Here the aim is to adjust the biaxial strain in the (0001) plane until the maximum zone-centre phonon frequency without LO shift of SiGe (P3m1) comes within 1.0 cm⁻¹ of 385.4 cm⁻¹. Each run is a calculation with PBEsol in CP2K 2026.2. The calculations can be carried out only at the following settings: 0, +1.5, +3 and +4.5 %.

We begin at 0 % and obtain 401.7 cm⁻¹. Since the first run sat at the edge of the available settings and its value was too high, the remaining settings all lie on one side. Of these, +1.5 % is tried next and gives 396.8 cm⁻¹.

A linear estimate from the last two runs places the target near +5.0 %. The closest setting we can use is +4.5 %, and there the result is 377.6 cm⁻¹. A straight line through the last two results reaches the target at about +3.3 %. The nearest available setting is +3 %, which gives 384.9 cm⁻¹. This lies within the tolerance, and we stop the search at this point.